I want the pressure at which AlIn3Cu4O8 (P2/m) has a lattice parameter b of 3.205 Å, to within 0.004 Å. The runs are PET-OMat-S calculations in UPET 0.3.1. I can only run the calculations at 0, 2, 4 and 6 GPa.

Run 1, at 0 GPa, gives 3.232 Å. The last result is too high, and pressure usually shortens the lattice parameters. I therefore chose 4 GPa as the next setting. Result: 3.183 Å. A straight line through the last two runs reaches the target at about 2.2 GPa. The nearest available setting is 2 GPa, which gives 3.207 Å. This is close enough to 3.205 Å, and the search ends.